### Looking through crystals that contain iridium for the right density of states near the Fermi level

This search goes through 12 crystals that contain iridium looking for a density of states near the Fermi level of 0.17 states/eV per atom, within 0.03 states/eV per atom. We run optB86b-vdW in VASP on one candidate at a time.

We already have the mean nearest-neighbour distance for all candidates from earlier work, as follows.

```json
[
  {"candidate": "Li2ZnIr", "structure": "F-43m", "mean nearest-neighbour distance (Å)": 2.5869},
  {"candidate": "CaIr2", "structure": "cubic Laves", "mean nearest-neighbour distance (Å)": 2.8183},
  {"candidate": "YIr2", "structure": "cubic Laves", "mean nearest-neighbour distance (Å)": 2.8200},
  {"candidate": "LaIr3Ge2", "structure": "P6/mmm", "mean nearest-neighbour distance (Å)": 2.6436},
  {"candidate": "LaIr3Pb2", "structure": "P6/mmm", "mean nearest-neighbour distance (Å)": 2.8443},
  {"candidate": "ScIr3", "structure": "Cu3Au type", "mean nearest-neighbour distance (Å)": 2.7756},
  {"candidate": "PaIr3", "structure": "Cu3Au type", "mean nearest-neighbour distance (Å)": 2.8786},
  {"candidate": "Ir2P", "structure": "antifluorite", "mean nearest-neighbour distance (Å)": 2.4155},
  {"candidate": "Ir4SiGe", "structure": "R-3m", "mean nearest-neighbour distance (Å)": 2.4430},
  {"candidate": "Ni2IrSi6", "structure": "Immm", "mean nearest-neighbour distance (Å)": 2.3572},
  {"candidate": "Pt3IrSi4", "structure": "Pm", "mean nearest-neighbour distance (Å)": 2.4220},
  {"candidate": "CuAgIrRu", "structure": "P3m1", "mean nearest-neighbour distance (Å)": 2.6489}
]
```

We lean on earlier results for crystals that contain iridium, in which a larger mean nearest-neighbour distance mostly goes together with a higher density of states near the Fermi level.

Starting with Ir2P, we get a density of states near the Fermi level of 0.30 states/eV per atom.

That is too high, so we moved to a crystal with a smaller mean nearest-neighbour distance: Ni2IrSi6, at 2.3572 Å. It gives 0.17 states/eV per atom.

This is the one we were looking for, found after two runs.